The question addressed here is what biaxial strain in the (100) plane gives BPO4 (I-4) a band gap of 9.31 eV, to within 0.02 eV. Each step is a calculation with HSE06@PBE, carried out in GPAW 26.7.0. The crystal structures had been relaxed beforehand with r2SCAN, not with the method used for these calculations. The available settings are limited to 0, +1, +2 and +3 %.

Starting at 0 %, the value obtained is 9.57 eV. The first run used a setting at one end of the available range, and its value was too high. Only settings on one side therefore remain, and the next is +2 %, which gives 9.30 eV. That lies close enough to 9.31 eV, and the search stops after two runs. For exactly 9.31 eV, interpolation between runs gives a setting of about +1.93 %.